Screening crystals that contain barium for a prescribed mean nearest-neighbour distance

Among 10 crystals that contain barium, we look for one with a mean nearest-neighbour distance of 2.533 Å within 0.030 Å. The mean nearest-neighbour distance is calculated for one candidate at a time with PBEsol in CP2K. The mean atomic mass of each candidate is already known and is listed below.

```json
[
  {"candidate": "BaZrAg2Sb4", "structure": "P4mm", "mean atomic mass (u)": 116.4},
  {"candidate": "BaCaSO", "structure": "Cmcm", "mean atomic mass (u)": 56.4},
  {"candidate": "BaRh2P2", "structure": "I4/mmm", "mean atomic mass (u)": 81.0},
  {"candidate": "BaSc2TiO6", "structure": "R32", "mean atomic mass (u)": 37.1},
  {"candidate": "BaCaZrTiO6", "structure": "F-43m", "mean atomic mass (u)": 41.2},
  {"candidate": "BaZrGe2", "structure": "Pmn2_1", "mean atomic mass (u)": 93.5},
  {"candidate": "BaCaAlRuO6", "structure": "F-43m", "mean atomic mass (u)": 40.1},
  {"candidate": "Ba2SrTi3O9", "structure": "P-3m1", "mean atomic mass (u)": 43.3},
  {"candidate": "BaSrMoO4", "structure": "I4mm", "mean atomic mass (u)": 55.0},
  {"candidate": "BaAlGeH", "structure": "P3m1", "mean atomic mass (u)": 59.5}
]
```

Earlier results for crystals that contain barium show that those with a higher mean atomic mass mostly have a larger mean nearest-neighbour distance. This guides the choice among the candidates. Candidate 1 is BaSc2TiO6. Its mean nearest-neighbour distance is 1.981 Å. This result is too low, so the next candidate should have a higher mean atomic mass. It is BaRh2P2, with a mean atomic mass of 81.0 u, and gives 2.554 Å. The crystal therefore meets the target. No further candidates were examined.